The question is at which strain along [001] under uniaxial stress the density of MnCo (CsCl type) reaches 8.11 g/cm³, within 0.01 g/cm³. I answer it with r2SCAN calculations in GPAW 26.7.0. My calculations are restricted to the settings 0, +1.5, +3 and +4.5 %, so I cannot evaluate any value in between.

My first calculation is at 0 %, with a result of 8.18 g/cm³. So far the value is too high. It is known that stretching a crystal usually lowers its density. I therefore choose +3 % as the next setting and obtain 8.09 g/cm³. With the target between the values at 0 % and +3 %, the next run is at +1.5 %. It yields 8.14 g/cm³. The search ends without a match. Neighbouring settings +1.5 % and +3 % bracket the target of 8.11 g/cm³, yet both results stay outside the tolerance. I record +3 % as the closest, with 8.09 g/cm³, and note that linear interpolation puts the target at about +2.4 %.

The following table records each of the runs above, in the order in which they were made.

| strain (%) | density (g/cm³) |
|---|---|
| 0 | 8.18 |
| 3 | 8.09 |
| 1.5 | 8.14 |